Target for Mg3HgSeS3 (P3m1): a band gap of 2.10 eV, within 0.04 eV. I change the thickness of a film with (11-20) faces and calculate each setting with PBE in the unnamed plane-wave code. Runs are possible at 4.1, 6.2, 8.3 and 10.3 Å and at no other setting.

The first run, at 8.3 Å, gives 2.02 eV. That is too low, and one run does not tell me which way to go, so I made a second run at 4.1 Å. It gives 2.60 eV. The target lies between the results at 4.1 Å and 8.3 Å, so I tried 6.2 Å, which lies between them. It gives 2.11 eV. Close enough to 2.10 eV. Search done.

Here are all the runs described above, in the order I made them.

```
thickness (Å)  band gap (eV)
8.3                     2.02
4.1                     2.60
6.2                     2.11
```